### Search among crystals that contain hydrogen for a target density

We set out to find which of 12 crystals that contain hydrogen has a density of 4.56 g/cm³, within 0.10 g/cm³, calculating the density with SevenNet-0 in SevenNet 0.13.0 for one candidate at a time. The table below gives the mean atomic mass of each candidate, which was known before the search began.

```
candidate,structure,mean atomic mass (u)
NaHF2,R-3m,15.5
NbHN,Pmn2_1,36.0
NaZnHBr2,Pmmm,49.8
LaYH6O6,P-6,23.6
Ti4HF7,P-43m,27.1
NaZnHI2,Pmmm,68.6
NaAgPdH4,I-4m2,34.5
TiH2,fluorite,16.6
MgAs2H4O8,P-1,20.4
ScH2,fluorite,15.7
NaZnHCl2,Pmmm,32.1
NaZnHF2,Pmmm,25.5
```

Within crystals that contain hydrogen, earlier results show the mean atomic mass and the density rising together for the most part, with a higher mean atomic mass mostly meaning a higher density, and this informed the order of the search.

The search opened with MgAs2H4O8, which gave 2.70 g/cm³. That was lower than wanted, so the search continued with NaZnHBr2, which has a higher mean atomic mass at 49.8 u. Its result was 4.06 g/cm³. This is too low, so we turned next to a crystal with a higher mean atomic mass, namely NaZnHI2, whose mean atomic mass is 68.6 u. It gave 4.61 g/cm³. That matches the target of 4.56 g/cm³, and the search was complete.